A wanted formation energy among crystals that contain aluminium

The search is among 12 crystals that contain aluminium. The target is a formation energy of -0.17 eV/atom, within 0.04 eV/atom. Calculations are made singly, with PBE in VASP.

Earlier calculations give the following values of volume per atom for the candidates.

```
candidate	structure	volume per atom (Å³)
Al5Cu2	P6_3/mmc	15.15
Al2InSb3	P3m1	32.20
Al3Ga2As5	R3m	23.62
AlGa2N3	Cc	11.38
TaAlRu2	P4/mmm	14.80
BaAl2SnO6	R32	11.48
AlIn3Sb3As	Pm	32.92
Ba4AlSn3	Pmm2	39.77
AlCuSeS	R3m	20.93
Sc2AlGaN4	P-1	10.43
Zn2AlNi3	P4/mmm	12.14
Al13Fe4Si4	F-43m	14.80
```

Among crystals that contain aluminium, a larger volume per atom has mostly been found together with a higher formation energy. The choice of candidates is guided by this.

1. The first choice is Al3Ga2As5, with a result of -0.43 eV/atom.
2. The result is too low. A larger volume per atom is therefore sought. Al2InSb3 is chosen (32.20 Å³), and it gives -0.14 eV/atom.

This crystal is accordingly the one looked for, and no further crystals are examined.